To establish the shear strain between [001] and [010] that gives MgSiN2 (Pna2_1) a band gap of 4.031 eV, within 0.005 eV, a series of PBEsol calculations is run in VASP 6.6.1. Calculations are available only at 0, +1.2, +2.4 and +3.6 %.

The search begins at 0 %, where the result is 4.056 eV. A value that is too high at the very edge of the range leaves only one direction open. Accordingly, +1.2 % is tried next, with a result of 4.030 eV. This satisfies the tolerance. The search therefore ends, having required two runs in total. Interpolated between the calculated points, exactly 4.031 eV would be attained at about +1.15 %.